This search goes through 10 single layers until one reaches an ionisation energy of 4.7 eV within 0.1 eV. Calculations use r2SCAN in the unnamed code, one candidate at a time. For each candidate, the band gap is already known from previous calculations:

| candidate | band gap (eV) |
|---|---|
| PbBr2 | 3.2 |
| WSe2 | 1.6 |
| WTe2 | 1.1 |
| GeS | 1.6 |
| MgAl2H8 | 5.4 |
| ZrSe3 | 1.0 |
| BaCaBi2S4F2 | 1.2 |
| BSb | 0.4 |
| Bi2Sb4Te6Se3 | 0.8 |
| WS2 | 1.9 |

In earlier results for single layers, the ionisation energy is mostly higher where the band gap is larger. The search relies on this within these crystals.

For ZrSe3, the first candidate, the calculated ionisation energy is 5.7 eV. That is too high, so a crystal with a smaller band gap comes next: BSb, with a band gap of 0.4 eV. It gives 4.7 eV. It is the crystal that was looked for, found after two runs.